Calculations with r2SCAN in VASP are used to determine the pressure at which Al3B5N8 (Pmm2) reaches a minimum direct gap of 4.22 eV, allowing a deviation of 0.01 eV. The geometries were not relaxed anew here, but taken from an earlier relaxation with rev-vdW-DF2. Calculations are available only at 0, 1.5, 3 and 6 GPa, so the answer can be given only in terms of these settings.

At 0 GPa, the initial run produces 3.99 eV. With the first run at one end of the range producing a value that was too low, only settings lying on one side were left to examine. Of these, 1.5 GPa came next, and the result was 4.17 eV. The change went the right way without going far enough, so a run further along, at 3 GPa, follows. It gives 4.21 eV. No further calculation is required, as this result already lies within the tolerance.